**Finding the biaxial strain in the (001) plane that gives ZrHf2SiO8 (I-4m2) the wanted in-plane stress**

For ZrHf2SiO8 (I-4m2), we search for the biaxial strain in the (001) plane that gives an in-plane stress of -2.582 GPa within 0.600 GPa, calculating each setting with r2SCAN in VASP 6.6.1. Keep in mind that calculations are available only at -1.5, -0.75, +0.75 and +1.5 %, so the answer has to be one of these settings.

At +0.75 %, the first calculation yields 2.781 GPa. So far the result is too high. Recall that more stretching needs more tensile stress. Following that, we try -1.5 % next and obtain -6.007 GPa. From the last two runs, a linear estimate gives roughly -0.62 %. The closest available choice is -0.75 %, where we find -2.922 GPa. That is close enough to the target of -2.582 GPa, and the search ends after three runs.